The task is to find the biaxial strain in the (0001) plane at which AlN (wurtzite) has a mean nearest-neighbour distance of 1.891 Å, within 0.002 Å. For this, calculations are made with revPBE+D3(BJ) in Quantum ESPRESSO. Runs are restricted to a fixed set of settings, namely -1.5, -0.75, 0, +0.75 and +1.5 %.

The first run is made at 0 %, and a value of 1.882 Å is obtained. The result obtained so far is too low. This can be corrected by using the fact that stretching a crystal usually moves its atoms apart. On that basis +1.5 % is chosen, giving 1.899 Å. A linear estimate from the last two runs puts the target at about +0.79 %. Since the nearest setting that can be used is +0.75 %, the next run is made there. It gives 1.890 Å. This is within the tolerance, so the search is complete.